**Searching crystals of three elements for a wanted Drude plasma energy**

Here we search among 15 crystals of three elements for one with a Drude plasma energy of 5.4 eV, within 0.1 eV. Each candidate is calculated in turn with PBEsol in GPAW. For each candidate, the Fermi velocity is available from previous calculations and is listed below.

| candidate | structure | mean Fermi velocity (×10⁵ m/s) |
|---|---|---|
| TaSiC2 | P-4m2 | 4.163 |
| TaCuIr2 | P4/mmm | 5.546 |
| TiNbSi2 | Heusler | 3.405 |
| CuRuW2 | I4/mmm | 3.386 |
| LaAlGa | P-6m2 | 4.098 |
| Nb2RuMo | P4/mmm | 4.006 |
| AlCoAg | I4mm | 4.181 |
| HfTiB2 | P4/mmm | 6.103 |
| Li2MgPb | Heusler | 8.641 |
| InNiCu2 | P4/mmm | 5.995 |
| TaWN | P3m1 | 6.343 |
| TiTaSi2 | R-3m | 4.053 |
| WMoC | R3m | 5.822 |
| NbVC2 | P-6m2 | 4.324 |
| Ga2PtRh | P4/mmm | 5.505 |

Previous results for crystals of three elements point to a simple trend, in which those with a higher Fermi velocity mostly also have a higher Drude plasma energy. The choice of candidates follows this trend. The first candidate is AlCoAg, and its Drude plasma energy comes out as 4.5 eV. That is too low, so next comes a crystal with a higher Fermi velocity: Ga2PtRh, whose Fermi velocity is 5.505 ×10⁵ m/s. It gives 5.9 eV. To bring the result down, we choose NbVC2, whose Fermi velocity is lower at 4.324 ×10⁵ m/s. The calculation gives 5.4 eV. This crystal meets the target of 5.4 eV within the tolerance, which ends the search after three runs.